Calculations with PET-OMAD-S, performed in UPET, are used to find the share of Si replaced by Ge at which SiC (zinc blende) has a volume per atom of 11.483 Å³, allowing a deviation of 0.080 Å³. Calculations are available only at the settings 0, 25, 50, 75 and 100 %.

A first calculation at 50 % gives a value of 11.091 Å³.
Since the result is too low and its dependence on the setting is not yet known, a second calculation is made at 75 %, giving 11.482 Å³.
Since this value is within the tolerance of the target value, no further runs are needed.